Using Quantum ESPRESSO and PBEsol, the formation energy of 9 crystals that contain manganese is calculated candidate by candidate until one reaches -1.8445 eV/atom within 0.0300 eV/atom. We start from the mean atomic mass, which is known for all candidates:

```
candidate             mean atomic mass (u)
MnCo2NiPd12 (I4/mmm)                 94.28
Mn2SeO (R-3m)                        51.21
MnInNiAu (F-43m)                    106.36
Mn3NiN (P4/mmm)                      47.50
Mn3NiN (Pm-3m)                       47.50
Ca2MnCuO6 (P4/mmm)                   29.46
MnFeNi2 (Imm2)                       57.04
Zr2VMn4W (R-3m)                      79.62
CaMnZn2 (P4/nmm)                     56.44
```

Since earlier results for crystals that contain manganese show that a higher mean atomic mass mostly comes with a higher formation energy, the mean atomic mass serves as a guide.

1. The first candidate is CaMnZn2, whose formation energy comes out as 0.1786 eV/atom.
2. To bring the result down, the search picks a crystal with a lower mean atomic mass: Ca2MnCuO6 (29.46 u). It gives -1.8532 eV/atom.

With this crystal the search ends after two runs.